This brief searches 11 crystals that contain rubidium for a band gap of 4.13 eV within 0.20 eV. Candidates are calculated one by one with PBEsol+D3 in GPAW. The crystal structures had been relaxed beforehand with r2SCAN. Each candidate's mean atomic mass is known in advance:

| candidate | structure | mean atomic mass (u) |
|---|---|---|
| RbIn6Au4 | P-6m2 | 142.0 |
| RbZn2BO3F2 | R32 | 34.8 |
| RbTl6Au4 | P-6m2 | 190.9 |
| RbZn2BH2O3 | R32 | 30.8 |
| Rb12IBr10Cl | C2/m | 82.8 |
| RbAl6Au4 | P-6m2 | 94.1 |
| Rb2LaAgCl6 | Fm-3m | 63.0 |
| RbSrCO3F | P-6m2 | 36.0 |
| RbAgO | I4/mmm | 69.8 |
| RbCd6Au4 | P-6m2 | 140.7 |
| RbZn2BBr2O3 | R32 | 48.3 |

Earlier results for crystals that contain rubidium show that those with a higher mean atomic mass mostly have a smaller band gap, which guides the choice.

1. The search starts with RbZn2BBr2O3, which gives 3.69 eV.
2. As the value is below the target, RbZn2BO3F2 is chosen next for its lower mean atomic mass of 34.8 u. It yields 3.46 eV.
3. The rule of thumb fails for RbZn2BO3F2, whose result lies further from the target. The mean atomic mass is not the only factor. The search goes on. As the value is below the target, RbZn2BH2O3 is chosen next for its lower mean atomic mass of 30.8 u. It yields 4.12 eV.

The search ends with this crystal, which meets the target after three runs.